This part of the data set records a search for the pressure that brings the band gap of MgF2 (fluorite) to 7.8 eV, to within 0.1 eV, using calculations with r2SCAN in the unnamed plane-wave code. Because runs are possible only at 0, 4, 8 and 16 GPa, any setting outside this list lies beyond what the data set can address.

At 0 GPa, the starting point, the calculation yields 7.3 eV.

The search began at one end of the settings, where the result turned out too low. Only one direction was left open after that, and the following run, at 4 GPa, gave 7.6 eV.

A linear estimate from the last two runs places the target near 6.7 GPa, so the next run is made at the nearest available setting, 8 GPa. It yields 7.8 eV.

The result falls within the tolerance around the target 7.8 eV, which ended the search after three runs.